A target effective hole mass among crystals of four elements

Target: an effective hole mass of 0.310 mₑ, with a tolerance of 0.050 mₑ, from a pool of 11 crystals of four elements. We calculate candidates one by one with r2SCAN in the unnamed code. Earlier calculations give the band gap of each candidate. The table below lists them.

```
candidate   structure  band gap (eV)
ThZrTiO6           Cm          3.691
SrSc2TiO6      P4/mmm          0.318
ZnBeTeSe         Ima2          2.017
Cd2SiSnP4         I-4          1.577
TaNbH2O6           R3          2.807
Al6Sb3As2P         Cm          1.060
CaZrAl2O6         R32          4.229
Li2TaNbO6          R3          4.062
GaIn2AsP2          Cm          0.842
Zn2GaPN4          I-4          2.867
Ba3ZnP2O       P4/mmm          0.798
```

We can use what is known for crystals of four elements. In earlier results, those with a larger band gap mostly had a larger effective hole mass, so that is how we pick.

The first calculation, for Al6Sb3As2P, gives an effective hole mass of 0.254 mₑ. Since that is too low, we choose ZnBeTeSe, with a larger band gap of 2.017 eV, and obtain 0.304 mₑ. So this crystal is the one we were looking for.